We want the band gap of YZnGaO4 (R3m) at 2.357 eV, within 0.004 eV, and need the biaxial strain in the (10-10) plane that gets us there. Method: PBEsol, program: Quantum ESPRESSO 7.5. The available settings are limited to -1.6, -0.8, 0, +0.8 and +1.6 %, and the answer must be sought among these.

First run at 0 %: 2.327 eV. That falls short, but one run isn't enough to pick a direction. At −0.8 % we get 2.343 eV. The linear estimate says about −1.50 %. We ran the nearest available setting, −1.6 %, and got 2.358 eV. Close enough to 2.357 eV, so we're done.